# A target mean nearest-neighbour distance among crystals that contain tungsten

We're looking through 9 crystals that contain tungsten for a mean nearest-neighbour distance of 2.4063 Å, with a tolerance of 0.0080 Å. The mean nearest-neighbour distance of each candidate is calculated with r2SCAN+D3(BJ) in VASP as we go. Already known for each candidate is its mean atomic mass, shown below.

| candidate | structure | mean atomic mass (u) |
|---|---|---|
| WMo3S8 | Pm | 61 |
| WSe3 | ReO3 type | 105 |
| NbWTe2Se2 | P3m1 | 115 |
| WMo3Te2S6 | Imm2 | 77 |
| TaW2MoSe8 | Pmm2 | 106 |
| NbWTeSe3 | P3m1 | 107 |
| Re2W2TeSe7 | Pm | 118 |
| WMoS4 | P-3m1 | 68 |
| HfWSe2S2 | Pm | 97 |

Going by earlier results for crystals that contain tungsten, those whose mean atomic mass is higher mostly have a mean nearest-neighbour distance that is larger. That steers the next pick. The search opens with NbWTeSe3, with a mean nearest-neighbour distance of 2.5970 Å. The result exceeds the target, and the search turns to a lower mean atomic mass. The choice is WMo3S8, at 61 u, which yields 2.4058 Å. That matches 2.4063 Å, so the search ends here after two runs.